## Dependence of the density of Sr2HfSnO6 (Fm-3m) on the pressure

The aim is to find the pressure at which the density of Sr2HfSnO6 (Fm-3m) reaches 6.859 g/cm³, within 0.010 g/cm³. Calculations with MACE-MPA-0 in MACE are used to answer this. Calculations are available only at the settings 0, 2, 4 and 6 GPa.

The search begins at 0 GPa, where the result is 6.767 g/cm³.

It is established that pressure raises the density. Since the value so far is too low, the search moved to 2 GPa, where the calculation gave 6.855 g/cm³. That result is within the tolerance, and the search is complete after two runs.